### Finding the strain along [100] under uniaxial stress that gives AgAu (P4/mmm) a chosen mean nearest-neighbour distance

Suppose we need the mean nearest-neighbour distance of AgAu (P4/mmm) to be 2.807 Å, within 0.002 Å. We find the strain along [100] under uniaxial stress that achieves this by calculating with EAM in LAMMPS at one setting after another. Only a fixed set of settings is available for the runs, namely -1, 0, +1 and +2 %.

The first run, at 0 %, gives 2.835 Å.

The result so far is too high. Since stretching a crystal usually moves its atoms apart, the next setting should lie on the side that corrects this, so we ran −1 %, which gave 2.807 Å. This result meets the target within the tolerance, so we stopped the search at this point.